### Identification of a crystal with a target density among crystals that contain tungsten

The question to be answered is which of 13 crystals that contain tungsten has a density of 9.017 g/cm³, within 0.400 g/cm³. The density is calculated for one candidate at a time with PBE in GPAW 26.7.0.

The following table gives the known mean atomic mass of every candidate.

```
candidate  structure  mean atomic mass (u)
Al2NiW       Heusler                  74.1
CrAl8W          C2/m                  45.2
HfWN            Cmmm                 125.4
TaNbWC3         Imm2                  82.3
WMoSi3Ge        P4mm                  72.8
CsW2Se6        Fd-3m                 108.3
W3SiGe5         Fmm2                 104.8
WMoN2           Pnnm                  77.0
CoPtW2P2      Pmn2_1                 113.9
CuIrW2          Pmm2                 155.9
WSe3          P6/mmm                 105.2
RuWMo2       Heusler                 119.2
TiW           P2_1/m                 115.9
```

Earlier results for crystals that contain tungsten show that those with a higher mean atomic mass mostly have a higher density. This is used to guide the choice of the next candidate. For CrAl8W, taken first, the density comes out as 4.963 g/cm³. A value below the target calls for a crystal with a higher mean atomic mass. The choice falls on Al2NiW (74.1 u), which yields 8.814 g/cm³. Since the target of 9.017 g/cm³ is met within the tolerance, this crystal is taken as the answer.